## Which of the films that contain bismuth has the wanted ionisation energy

Among 14 films that contain bismuth, one with an ionisation energy of 5.62 eV, within 0.09 eV, is sought. Calculations with PBE in GPAW 26.7.0 are run one candidate at a time.

The mean nearest-neighbour distance of every candidate is known from earlier calculations. We list them below.

| candidate | crystal structure | film | mean nearest-neighbour distance (Å) |
|---|---|---|---|
| Rb3Bi(0001) | P6_3/mmc | 17.4 Å | 3.82 |
| InBiO3(100) | Pnma | 12.2 Å | 2.17 |
| Na2Bi2TeS3(010) | Cm | 4.2 Å | 2.63 |
| CuBiTeSe(010) | Pmc2_1 | 13.1 Å | 2.54 |
| YPtBi(110) | half-Heusler | 11.9 Å | 2.84 |
| SrCa2BiP(110) | – | 9 Å, Bi at the surface | 2.93 |
| In4BiSbP2(11-20) | – | 9 Å, Bi at the surface | 2.64 |
| BiS2(001) | C2/m | 4.4 Å | 2.40 |
| BiSbSe3(100) | Pnma | 5.8 Å | 2.71 |
| PtBiTe(001) | P2_13 | 6.8 Å | 2.71 |
| ZrCoBi(110) | half-Heusler | 11.0 Å | 2.59 |
| Bi3Sb(010) | Cm | 9.1 Å | 3.02 |
| AlInBiSb(11-20) | R3m | 6.9 Å | 2.75 |
| BiSeI(010) | Pnma | 8.4 Å | 2.80 |

Among films that contain bismuth, a larger mean nearest-neighbour distance mostly goes with a lower ionisation energy. This follows from earlier results and guides the search. First, InBiO3(100) is calculated. The result is 5.80 eV. Since the value is too high, we move to a larger mean nearest-neighbour distance. The candidate is BiS2(001) (2.40 Å), which gives 5.57 eV. This crystal meets the target. The search took two runs.